### Matching a target band gap within a set of crystals of space group I-4m2

Which of 15 crystals of space group I-4m2 has a band gap of 0.765 eV, within 0.080 eV? Candidates are calculated one after another with HSE06, run in the unnamed code. Prior to these calculations, all structures had been relaxed with r2SCAN.

For guidance, the already known mean atomic mass of every candidate is tabulated below.

| candidate | mean atomic mass (u) |
|---|---|
| AlGa2In2N5 | 47 |
| InAu2Pd | 154 |
| GaIn4Sb5 | 114 |
| In2CuPSe2 | 80 |
| In2CuAsSe2 | 88 |
| Al2CuPSe2 | 51 |
| GaIn2Sb3 | 111 |
| InAgAu2 | 154 |
| ZnGaCuIr | 98 |
| Ga2CuPSe2 | 65 |
| BaMgAgGe2 | 83 |
| AlGa2In2P5 | 55 |
| Al2In3N5 | 47 |
| Al2In3Sb5 | 101 |
| AlGa2In2Sb5 | 100 |

Among crystals of space group I-4m2, a higher mean atomic mass has mostly gone with a smaller band gap in earlier results. The choice is guided by this.

For ZnGaCuIr, taken first, the band gap is 0.000 eV. The result is too low, so a crystal with a lower mean atomic mass is taken next: Ga2CuPSe2, with 65 u. It gives 1.313 eV. The last two results, joined by a straight line, point to a mean atomic mass of about 79 u. Nearest among those left is In2CuPSe2 (80 u), which gives 0.795 eV. This crystal matches the target, so the search is stopped. Total: three runs.